### Search for the biaxial strain in the (001) plane at which ZrHfCu2Si4 (P4mm) reaches a target in-plane stress

It is to be determined at which biaxial strain in the (001) plane the in-plane stress of ZrHfCu2Si4 (P4mm) reaches 2.41 GPa, within 0.50 GPa. This is answered by calculations with PBE in VASP 6.6.1. The available settings are limited to -2, -1, +1 and +2 %, and no runs are possible at other values.

At −2 %, a value of −5.16 GPa is obtained in the first run. Because more stretching needs more tensile stress and the current value is too low, +1 % is chosen for the next run. It yields 2.34 GPa. This is within the tolerance around the target of 2.41 GPa, and the search is ended after two runs.